Searching crystals that contain gallium for a wanted band gap

Question: which of these 14 crystals that contain gallium reaches a band gap of 2.243 eV, within 0.090 eV? We answer it with LAK in VASP 6.6.1, one candidate per run. The crystal structures were relaxed beforehand with another method, r2SCAN. For every candidate, the mean atomic mass is known in advance. Here it is.

```
candidate	mean atomic mass (u)
GaInAsN (R3m)	68
GaAlP2 (P3m1)	40
GaIn2SbP2 (Imm2)	81
YGa3 (Cu3Au type)	75
Ga3P2N (P3m1)	48
Sc3Ga2InN6 (C2)	39
GaInAg2S4 (I-42m)	66
AlGaIn2Te3Se (Immm)	99
GaIn2Sb3 (Imm2)	111
GaIn3Te3Se (Immm)	109
GaInAs2 (P3m1)	84
Nb3Ga2W3 (R32)	121
Ga4SbP2N (P-4m2)	60
Y5GaN6 (Amm2)	50
```

Among crystals that contain gallium, the band gap is mostly smaller where the mean atomic mass is higher. This is known from earlier results. We choose candidates with it in mind. First we calculate Ga3P2N. Its band gap is 0.000 eV. The result is too low. Next comes a crystal with a lower mean atomic mass. We take Sc3Ga2InN6 (39 u) and get 2.279 eV. This matches the target of 2.243 eV. The search ends here.